Among 10 crystals of space group P-6m2, we seek one whose minimum optical phonon frequency equals 120.3 cm⁻¹ within 5.0 cm⁻¹. The minimum optical phonon frequency is computed with PBEsol in VASP, for a single candidate per run. The following table gives, for each candidate, the bulk modulus as found in earlier calculations.

| candidate | bulk modulus (GPa) |
|---|---|
| W2MoN3 | 387.89 |
| Sc2AlGaO6 | 200.77 |
| Ca2PBr | 36.84 |
| BaAlSi | 51.66 |
| WMo2C3 | 384.60 |
| Y4As2S3 | 69.13 |
| Fe2TeSe | 87.89 |
| RbSr2AsBr2 | 25.13 |
| TaNb2CN2 | 326.49 |
| NbMo2CN2 | 365.76 |

For crystals of space group P-6m2, earlier results indicate that the minimum optical phonon frequency is mostly higher when the bulk modulus is higher. The next candidate is chosen with this in mind.

We begin with Y4As2S3. Result: 35.3 cm⁻¹.

We are below the target and go to a higher bulk modulus: the calculation for NbMo2CN2, with a bulk modulus of 365.76 GPa, yields 173.5 cm⁻¹.

The result is above the target. We therefore choose a candidate with a lower bulk modulus, namely Sc2AlGaO6 (200.77 GPa), and obtain 125.4 cm⁻¹.

Since we are above the target, we move to a lower bulk modulus. Fe2TeSe, at 87.89 GPa, gives 122.5 cm⁻¹.

The search is complete: this is the crystal we were after, found after four runs.